Which pressure brings the mean nearest-neighbour distance of MgZn5O6 (R3) to 1.9726 Å, within 0.0010 Å? Calculations with PBE in Quantum ESPRESSO can answer this. No settings other than 0, 2, 4 and 6 GPa can be used for the runs.

At 0 GPa, the calculation gives 1.9931 Å. Because pressure usually brings the atoms closer together, and the current value is too high, the appropriate next step is 2 GPa. The run there gives 1.9828 Å. Linearly, the target would be reached at about 4.0 GPa. The nearest setting available is 4 GPa, and it yields 1.9732 Å. This lies within the tolerance, so the search ends here.